We searched 11 films that contain selenium for one with an ionisation energy of 5.892 eV, within 0.050 eV. Each candidate was calculated in turn with r2SCAN in GPAW.

We list below the mean nearest-neighbour distance of each candidate. The values come from earlier calculations.

```json
[
  {"candidate": "MgSe(001)", "crystal structure": "rock salt", "film": "10.9 Å", "mean nearest-neighbour distance (Å)": 2.678},
  {"candidate": "MgPbTeSe(11-20)", "crystal structure": "R3m", "film": "6.4 Å", "mean nearest-neighbour distance (Å)": 2.734},
  {"candidate": "BaSe(001)", "crystal structure": "rock salt", "film": "10.0 Å", "mean nearest-neighbour distance (Å)": 3.286},
  {"candidate": "PbSe(001)", "crystal structure": "rock salt", "film": "15.4 Å", "mean nearest-neighbour distance (Å)": 2.948},
  {"candidate": "ZnCdSeS(010)", "crystal structure": "Pmc2_1", "film": "14.1 Å", "mean nearest-neighbour distance (Å)": 2.412},
  {"candidate": "InAgSe2(11-20)", "crystal structure": "P3m1", "film": "6.4 Å", "mean nearest-neighbour distance (Å)": 2.551},
  {"candidate": "ZnSe(10-10)", "crystal structure": "wurtzite", "film": "10.5 Å", "mean nearest-neighbour distance (Å)": 2.393},
  {"candidate": "LiGaSe2(110)", "crystal structure": "I-42d", "film": "10.4 Å", "mean nearest-neighbour distance (Å)": 2.405},
  {"candidate": "SnSe(110)", "crystal structure": "rock salt", "film": "8.4 Å", "mean nearest-neighbour distance (Å)": 2.763},
  {"candidate": "HgSe(110)", "crystal structure": "zinc blende", "film": "4.3 Å", "mean nearest-neighbour distance (Å)": 2.595},
  {"candidate": "SrMgSe2(110)", "crystal structure": "P4/mmm", "film": "5.9 Å", "mean nearest-neighbour distance (Å)": 2.771}
]
```

For films that contain selenium, earlier results show that the ionisation energy is mostly lower where the mean nearest-neighbour distance is larger. The search made use of this. The first calculation, for LiGaSe2(110), gives 6.274 eV. The value is too high. The next candidate, HgSe(110), has a larger mean nearest-neighbour distance of 2.595 Å and gives 5.561 eV. A linear estimate places the target near a mean nearest-neighbour distance of 2.507 Å. The closest remaining candidate is InAgSe2(11-20), with 2.551 Å, which gives 5.516 eV. InAgSe2(11-20) does not follow the rule of thumb, since its result lies further from the target. The mean nearest-neighbour distance is not the only factor. To raise the result, we chose ZnCdSeS(010), whose mean nearest-neighbour distance is smaller (2.412 Å). This gives 5.874 eV. This is the crystal that was sought.